**Looking for the right maximum zone-centre phonon frequency without LO shift among crystals that contain arsenic**

Goal: find, among 11 crystals that contain arsenic, a crystal with a maximum zone-centre phonon frequency without LO shift of 355 cm⁻¹, within 10 cm⁻¹. We run PBE in VASP 6.6.1 on one candidate at a time.

Let's start from what we have: the bulk modulus of every candidate, known from earlier calculations.

```
candidate          bulk modulus (GPa)
In4SbAsP2 (Pm)                   48.7
Ga2In2AsN3 (Pm)                 104.8
Ga3SbAsP (Imm2)                  56.8
LiAsO2 (R-3m)                    96.4
Al2Ga2SbAs3 (R3m)                57.5
RuAsP (Pmn2_1)                  167.9
Ga4SbAsP2 (Pm)                   61.3
Al2GaAsN2 (Imm2)                124.3
GaCo2As (P2_1)                  141.5
Ga3In3AsP5 (P3m1)                62.8
Al7As5P2 (R3m)                   71.4
```

So to pick the next candidate, we lean on what earlier results show for crystals that contain arsenic: those with a higher bulk modulus mostly have a higher maximum zone-centre phonon frequency without LO shift. The first candidate is Al2GaAsN2, which gives 642 cm⁻¹. The value being too high, the search turns to In4SbAsP2, which has a lower bulk modulus (48.7 GPa). Its calculated value is 287 cm⁻¹. A linear estimate from the last two runs points to a bulk modulus of around 63.2 GPa. So next is Ga3In3AsP5, at 62.8 GPa, and the result is 355 cm⁻¹. So the search stops here: this crystal is the one, found after three runs.